### Finding the strain along [1-100] under uniaxial stress that gives AlGaIn2O6 (R3) the right band gap

At what strain along [1-100] under uniaxial stress does AlGaIn2O6 (R3) arrive at a band gap of 1.786 eV, give or take 0.007 eV? The search below answers this with PBE calculations in CP2K. Because runs can only be performed at -2.4, -1.2, 0, +1.2 and +2.4 %, the question comes down to choosing among these settings.

At 0 %, the opening run comes out at 1.901 eV.

The result lies above the target. To find out which way to go, a second run is made at +2.4 %, and it gives 1.790 eV. That falls inside the tolerance, which brings the search to a close.